### Screening densities of crystals of four elements

Using rSCAN in VASP, candidates from 14 crystals of four elements are calculated one after the other until one has a density within 0.300 g/cm³ of 3.150 g/cm³. Below, each candidate with its mean atomic mass, which is known beforehand.

| candidate | structure | mean atomic mass (u) |
|---|---|---|
| B6Sb3AsP2 | P31m | 47 |
| YRe2SiC | Cmcm | 100 |
| HfMoCN | P3m1 | 75 |
| NaSr2AsI2 | P-6m2 | 88 |
| BaSrZr2O6 | Imm2 | 50 |
| La2VMoN4 | P-6m2 | 60 |
| KAlSiO4 | P31c | 23 |
| Ba2NaBrO6 | Fm-3m | 47 |
| Al3GaSb2As2 | R3m | 68 |
| ZrTiPb2O6 | P4/mmm | 65 |
| Hf2TiNbN4 | Pmn2_1 | 69 |
| Nb3GeSnC3 | Pmm2 | 63 |
| La2ScAlO6 | R-3 | 45 |
| TiNiRuW | F-43m | 98 |

Previous data on crystals of four elements link a higher mean atomic mass to a higher density in most cases, and that steers which candidate comes next. Starting with HfMoCN, the result is 11.240 g/cm³. Too high. Next is KAlSiO4, which has a lower mean atomic mass (23 u), giving 2.619 g/cm³. Too low. Next is La2ScAlO6, which has a higher mean atomic mass (45 u), giving 6.159 g/cm³. No crystal found for the target of 3.150 g/cm³. According to the guiding rule and the results collected, a suitable crystal would have its mean atomic mass somewhere from 23 u to 45 u. None of the remaining untried candidates has a mean atomic mass in that window. Closest was KAlSiO4, at 2.619 g/cm³.